The question was which of these 15 crystals of space group R-3c has a Young's modulus of 56.5 GPa, give or take 8.0 GPa. I ran the candidates one by one with PBEsol in VASP 6.6.1. Earlier calculations give the formation energy for each candidate:

| candidate | formation energy (eV/atom) |
|---|---|
| In2S3 | -0.5743 |
| LiBiO3 | -1.2808 |
| Ca4PdS6 | -1.5790 |
| Al2O3 | -3.1493 |
| MgCO3 | -2.1442 |
| InBO3 | -2.1338 |
| ZnCS3 | -0.0050 |
| LuBS3 | -1.1439 |
| NaNO3 | -1.0624 |
| CdSe3C | 0.2688 |
| CaCO3 | -2.3601 |
| CaCS3 | -0.6137 |
| Ga2S3 | -0.5685 |
| CdGeO3 | -1.4644 |
| Al5Co | -0.0814 |

Earlier results help here. For crystals of space group R-3c, those with a higher formation energy mostly show a lower Young's modulus. So the formation energy guides the search.

Ga2S3 came first, with a result of 85.0 GPa. The result was above the target. So I went to a higher formation energy and chose Al5Co (-0.0814 eV/atom). That gave 62.3 GPa. This one fits, so I stopped here.